**Which strain along [1-100] under uniaxial stress brings SiGe4Pb3 (P3m1) to the desired volume per atom**

Using PBEsol in VASP, I searched for the strain along [1-100] under uniaxial stress at which the volume per atom of SiGe4Pb3 (P3m1) equals 28.920 Å³, within a tolerance of 0.020 Å³. Only the settings -0.75, 0, +0.75 and +1.5 % can be run, and no values in between.

I began at 0 %, which gave 28.702 Å³. With the result too low, I relied on the fact that stretching a crystal usually gives it more volume. That points towards +1.5 %, which gave 28.907 Å³. With 28.907 Å³ at +1.5 %, the target of 28.920 Å³ is met, after two runs.